Finding a crystal with a given Young's modulus among crystals that contain oxygen

Among 10 crystals that contain oxygen, one with a Young's modulus of 131.9 GPa to within 5.0 GPa was sought. Candidates were calculated one at a time with SevenNet-l3i5+D3(BJ) in SevenNet.

From earlier calculations, the formation energy is already known for every candidate. These values are collected below.

```
candidate            formation energy (eV/atom)
CeZrS2O2 (R3m)                           -2.522
ScInO3 (R3c)                             -2.608
ZnSnO3 (R3m)                             -1.455
LuScO3 (R-3c)                            -3.467
Ca8Bi3AsO2 (Amm2)                        -1.635
Na2InH4O4F (P4/nmm)                      -1.496
HfCd4SiO8 (P2/m)                         -1.905
Li2MgSb2O7 (I4/mmm)                      -1.740
ScAlCu2O4 (C2/m)                         -2.194
Ba2ZrSnO6 (P4/mmm)                       -2.831
```

Earlier results for crystals that contain oxygen show that those with a higher formation energy mostly have a lower Young's modulus. This trend guided the choice of candidates.

Calculation starts with Ba2ZrSnO6, which gives 231.6 GPa. As the value is above the target, HfCd4SiO8 is chosen next for its higher formation energy of -1.905 eV/atom, and it gives 133.8 GPa. Hence this crystal is the one being looked for, and no further candidates need to be examined.